I wanted to find the biaxial strain in the (0001) plane at which Ti (hcp) has a density of 4.824 g/cm³, give or take 0.007 g/cm³, and used PBEsol in VASP 6.6.1 to get there. The only settings I can do runs at are -2.4, -1.6, -0.8 and 0 %.

I started at 0 % and got 4.780 g/cm³. The current value is too low. I went to -1.6 % because stretching a crystal usually lowers its density, and that run returned 4.867 g/cm³.

Fitting a straight line to the last two points puts the target near -0.81 %, so I ran the closest available setting, -0.8 %, and got 4.825 g/cm³. This is close enough to 4.824 g/cm³, so no further runs were needed.